For La2Ti2O7 (Fd-3m), the share of Ti replaced by Hf giving a mean nearest-neighbour distance of 2.086 Å within 0.004 Å is located with PW91 calculations in SIESTA 5.4.2. Only 0, 25, 50, 75 and 100 % are supported as settings for new runs.

A first run is made at 75 %, giving 2.133 Å. This is too high, and the direction is not yet known, so a second run is made at 50 %. It gives 2.107 Å.

A linear estimate from the last two runs puts the target near 30 %. At 25 %, the closest setting available, 2.088 Å is obtained. With this, 2.086 Å is matched within the tolerance after three runs, and the search is closed.